### Reaching a chosen mean nearest-neighbour distance in Cu2ZnSnS4 (I-4) by adjusting biaxial strain in the (001) plane

Our aim is to tune the biaxial strain in the (001) plane until the mean nearest-neighbour distance of Cu2ZnSnS4 (I-4) equals 2.346 Å within 0.001 Å, with every step computed using r2SCAN+SOC in the unnamed plane-wave code. In answering it, we can draw only on calculations at 0, +1.2, +2.4 and +3.6 %, the settings at which runs are possible.

The search opens with a run at 0 %, and the result is 2.322 Å.

The result up to this point is too low. It is known that stretching a crystal usually moves its atoms apart, so the setting has to be shifted accordingly, and with +2.4 % the calculation gives 2.338 Å.

If the last two results are joined by a straight line, the target falls at about +3.6 %. The closest setting on offer is +3.6 %, which gives 2.346 Å.

This lies within the tolerance of the target, so the search ends here.

The following table brings together all of these runs and keeps them in the order in which they were made.

```
strain (%)  mean nearest-neighbour distance (Å)
0                                         2.322
2.4                                       2.338
3.6                                       2.346
```